The question is at which strain along [100] under uniaxial stress the mean nearest-neighbour distance of Al5GaAs6 (Cm) reaches 2.4456 Å, within 0.0005 Å. We answer it with PET-OMAD-S calculations in UPET. Runs exist for -2, -1, 0, +1 and +2 %. Those are the only settings we can pick from.

So first we try 0 %. That gives 2.4548 Å. The current value is too high. It is known that stretching a crystal usually moves its atoms apart. Following that, the next setting is -2 %, with a result of 2.4456 Å. This is close enough to the target of 2.4456 Å, and we can stop.